**Choice of the isotropic strain for a given pressure of Mg (hcp)**

The aim is to find the isotropic strain at which Mg (hcp) has a pressure of -1.7 GPa, to within 0.3 GPa. Calculations use PBEsol in the unnamed plane-wave code. The available settings are -3, -1.5, -0.5, +1.5 and +2.5 %. No other settings can be run.

At -0.5 %, the first run gives 0.6 GPa. The current result is too high. It is known that compressing the lattice raises the pressure. This points to +2.5 %, which gives -2.4 GPa. From a straight line through the last two points, the target lies at about +1.8 %. The run at +1.5 % gives -1.5 GPa. The target is met within the tolerance, and the search is complete.